We look for the share of Sc replaced by Al that brings the lattice parameter a of Sc3InN4 (Cmmm) to 6.39 Å within 0.02 Å, using PBE in Quantum ESPRESSO 7.5. Only 0, 33.3, 66.7 and 100 % are available as settings for the runs.

The first run, at 100 %, gives 6.04 Å. The run at the extreme setting returns a value below the target. This leaves settings on one side only, and the next candidate there is 33.3 %. It yields 6.33 Å. The value approaches the target without reaching it, so we run at 0 %. The result is 6.42 Å. The target 6.39 Å lies between the results for 0 % and 33.3 %, which are neighbouring settings, but neither result falls within the tolerance. The closest is 0 %, with 6.42 Å. A straight line between the two results reaches the target at about 11 %.